**Adjusting the share of Si replaced by Sn to reach a set density in SiC (wurtzite)**

The aim was to find the share of Si replaced by Sn for which SiC (wurtzite) has a density of 6.39 g/cm³, to a tolerance of 0.10 g/cm³. Calculations were carried out with r2SCAN in the unnamed code. Runs are available at 0, 33.3, 50, 83.3 and 100 % and at no other settings.

An initial calculation at 0 % returned 3.22 g/cm³. An extreme setting was used for the first run, and its value fell short of the target. The remaining candidates therefore all lay to one side of it. Moving to 50 % gave 5.50 g/cm³.

A linear estimate based on the last two runs places the target near 70 %. We therefore calculated at 83.3 %, the closest available setting, and obtained 6.43 g/cm³. With this value inside the tolerance, the search was concluded.